### SnO2 (rutile): the pressure required for a prescribed band gap

Calculations at the PBE0@PBE level in GPAW 26.7.0 were used to locate the pressure at which SnO2 (rutile) attains a band gap of 3.90 eV, to within 0.03 eV. All calculations were carried out on structures that had been relaxed beforehand using PBEsol. Runs can be carried out only at 0, 4, 8 and 12 GPa, with no intermediate settings.

The search starts at 0 GPa with a result of 3.44 eV. With the first run placed at one end of the range of settings and its result too low, all remaining candidates lie on a single side. Among them, 8 GPa comes next, and it gives 3.89 eV. After two runs, the setting 8 GPa yields 3.89 eV, which satisfies the target of 3.90 eV.